The search seeks, among 12 crystals that contain carbon, one with a mean nearest-neighbour distance of 2.06 Å to within 0.01 Å, calculating each candidate in turn with r2SCAN in VASP. Each candidate's mean atomic mass, known in advance, is given below.

```
candidate    structure  mean atomic mass (u)
ZrHf3C3O          Pmmm                    85
SiSn5C6           P31m                    58
HfTa6NbC4           Cm                   117
Si3GeSnC            Cm                    48
Ge2Sn5C3           R3m                    77
Zr7HfC8           C2/m                    57
Ti8CN3            C222                    36
SnC             P6_3mc                    65
Na2PtC2          P-3m1                    53
HfTa2Nb2C5        R-3m                    79
Hf2TiSnC2O2         Pm                    72
Ta4Nb2C3            Cm                   105
```

Candidates are selected according to a trend among crystals that contain carbon: earlier results show that a higher mean atomic mass mostly goes with a larger mean nearest-neighbour distance. Starting with Si3GeSnC, the result is 2.13 Å. To lower the result, Ti8CN3, with a lower mean atomic mass of 36 u, is calculated next: 2.06 Å. This crystal is therefore the one sought, and the search ends.